Search over biaxial strain in the (100) plane for the target minimum direct gap of CuHgSBr (Pmma)

Runs with PBE in VASP 6.6.1 determine at which biaxial strain in the (100) plane the minimum direct gap of CuHgSBr (Pmma) equals 0.527 eV, within 0.005 eV. The search is limited to the settings 0, +1, +2 and +3 %.

A first run at +2 % returns 0.558 eV.

This is too high, and one run does not show which way to move, so the second run goes to 0 %. It gives 0.493 eV.

A linear estimate from the last two runs puts the target near +1.0 %. We run at +1 %, the closest available setting, and obtain 0.524 eV.

This value falls within the tolerance, and the search concludes.

The table below lists all runs described above in the order in which they were made.

| strain (%) | minimum direct gap (eV) |
|---|---|
| 2 | 0.558 |
| 0 | 0.493 |
| 1 | 0.524 |